Finding the biaxial strain in the (0001) plane that gives MgZnAl3GaO8 (R3m) the wanted mean nearest-neighbour distance

This page tracks a search: what biaxial strain in the (0001) plane brings the mean nearest-neighbour distance of MgZnAl3GaO8 (R3m) to 1.9330 Å, to within 0.0010 Å? The calculations use PET-OMat-S in UPET 0.3.1. We pick the answer from -1.6, -0.8, 0, +0.8 and +1.6 %, because those are the only settings we can run.

At 0 %, the first calculation yields 1.9477 Å. The current value is too high. Physics tells us that stretching a crystal usually moves its atoms apart. On that basis we pick −0.8 % next and get 1.9402 Å. A straight line through the last two points meets the target at roughly −1.57 %. At −1.6 %, the nearest setting, we get 1.9329 Å. With this result inside the tolerance, the search is complete.